The question is at which biaxial strain in the (0001) plane the mean nearest-neighbour distance of Mo2Te3Se (P3m1) reaches 2.6477 Å, within 0.0007 Å. This can be answered with calculations using PBE+D3(BJ) in VASP. Runs can be set up at -2.25, -1.5, -0.75 and 0 %, but not at any setting other than these.

I started at 0 %, which gives 2.6572 Å. Here it helps to recall that stretching a crystal usually moves its atoms apart. The value is currently too high, so the next run uses -0.75 % and gives 2.6526 Å. A straight line through the last two runs reaches the target at about -1.55 %. The nearest available setting is -1.5 %, which gives 2.6482 Å. That counts as a match for the target, and the search is finished after three runs.